### Screening crystals that contain tungsten for a target formation energy

The search covers 9 crystals that contain tungsten, looking for one with a formation energy of -2.29 eV/atom, within 0.02 eV/atom. Each candidate is calculated separately with PBE in SIESTA.

Each candidate's volume per atom has been calculated before. The values are as follows.

<table>
<tr><th>candidate</th><th>structure</th><th>volume per atom (Å³)</th></tr>
<tr><td>YTaWMo3</td><td>R3m</td><td>18.5</td></tr>
<tr><td>HfWSi4</td><td>Cmmm</td><td>14.9</td></tr>
<tr><td>W3Mo</td><td>Fm-3m</td><td>16.1</td></tr>
<tr><td>VWO4</td><td>Pmn2_1</td><td>10.8</td></tr>
<tr><td>TiRu2W</td><td>P4/mmm</td><td>14.9</td></tr>
<tr><td>VWSi4</td><td>Cmmm</td><td>13.4</td></tr>
<tr><td>W2MoSi6</td><td>Fmmm</td><td>13.7</td></tr>
<tr><td>TaNb2WSi4</td><td>R3m</td><td>16.9</td></tr>
<tr><td>NbWSi4</td><td>Cmmm</td><td>14.2</td></tr>
</table>

A pattern from earlier results for crystals that contain tungsten helps here: those whose volume per atom is larger mostly have a formation energy that is higher. First up is TaNb2WSi4, which gives 0.01 eV/atom. Since the result is too high, the search turns to VWO4, whose volume per atom is smaller at 10.8 Å³. Its result is -2.28 eV/atom. This crystal meets the target, and the search stops here.